## The biaxial strain in the (001) plane at which GaInSbP (Pmm2) reaches a target mean nearest-neighbour distance

For GaInSbP (Pmm2), we search for the biaxial strain in the (001) plane at which the mean nearest-neighbour distance equals 2.5470 Å within 0.0020 Å. All runs use PBE in VASP. The set of possible settings consists of -2, -1, 0, +1 and +2 % and nothing in between.

The first run, at 0 %, gives 2.5588 Å.

The current result is too high. We use the fact that stretching a crystal usually moves its atoms apart and choose -2 % as the next setting. This run gives 2.5372 Å.

A straight line through the last two runs reaches the target at about -1.1 %. The nearest available setting, -1 %, gives 2.5480 Å.

We accept this result, since it falls within the tolerance around the target 2.5470 Å. The search ends after three runs.